### Setting the minimum direct gap of ZrHfO4 (Pmmn) through the biaxial strain in the (001) plane

At what biaxial strain in the (001) plane does the minimum direct gap of ZrHfO4 (Pmmn) reach 4.099 eV, to within 0.020 eV? This is answered with a series of LDA calculations in Quantum ESPRESSO 7.5. The workflow supports runs at the following settings only: -1.6, -0.8, 0, +0.8 and +1.6 %.

At 0 %, the initial run yields 4.208 eV. This is too high, and one run does not show which way to go, so a second run is made at +1.6 %. It gives 3.916 eV. Drawing a straight line through the two most recent points suggests about +0.60 %. The closest setting that can be used is +0.8 %, yielding 4.097 eV. The value of 4.097 eV at +0.8 % is within tolerance, so the search is complete after three runs.